Given 11 tin-doped crystals, we look for one whose substitution energy equals 1.2 eV within 0.1 eV, calculating candidates one by one with PBEsol in VASP. For each candidate, the distance to the site's neighbours from earlier calculations is:

| candidate | crystal structure | defect | mean distance to neighbours (Å) |
|---|---|---|---|
| La3AlC | Pm-3m | Sn-doped, cell of 40 atoms | 3.6475 |
| Ti3AlCo4 | Im-3m | Sn-doped, cell of 32 atoms | 2.5947 |
| Si3Ge3N8 | Pm | Sn-doped, cell of 28 atoms | 1.9821 |
| HfPdSi | Pnma | Sn-doped, cell of 24 atoms | 2.7568 |
| Sc2InN3 | Amm2 | Sn-doped, cell of 24 atoms | 2.1635 |
| Al4As3P | Amm2 | Sn-doped, cell of 32 atoms | 2.6105 |
| GaIn3S6 | R3 | Sn-doped, cell of 30 atoms | 2.6490 |
| AgSbO3 | Fd-3m | Sn-doped, cell of 40 atoms | 2.0544 |
| Ti4AlGa3 | Pmmm | Sn-doped, cell of 32 atoms | 2.8460 |
| HfTi3N4 | R-3m | Sn-doped, cell of 32 atoms | 2.1574 |
| Al2SbAs | C222 | Sn-doped, cell of 24 atoms | 2.7626 |

Among tin-doped crystals, a larger distance to the site's neighbours mostly goes with a lower substitution energy, according to earlier results. The search uses this rule.

For Sn-doped Al4As3P, the first candidate, the calculation gives 2.4 eV.

This result is too high. A crystal with a larger distance to the site's neighbours is tried next. That is Sn-doped Al2SbAs, with a distance to the site's neighbours of 2.7626 Å. It gives 1.2 eV.

The result meets the target of 1.2 eV, so this is the crystal that was looked for.